At what biaxial strain in the plane normal to [111] does the pressure of GaSb (zinc blende) reach -0.3 GPa, within 0.1 GPa? Calculations with PBEsol in the unnamed plane-wave code are used to answer this. Calculations are available only at -2.5, -2.08, -1.67, -1.25, -0.42, +0.42, +0.83, +1.25, +1.67, +2.08 and +2.5 %.

At +1.67 %, the first run yields -1.2 GPa. It is known that stretching a crystal lowers the pressure in it. With the value so far too low, the search moves to -1.25 %, which yields 1.0 GPa. A straight line through the last two runs reaches the target at about +0.48 %. The nearest available setting is +0.42 %, which gives -0.3 GPa. This meets the target of -0.3 GPa within the tolerance, and no further runs are needed.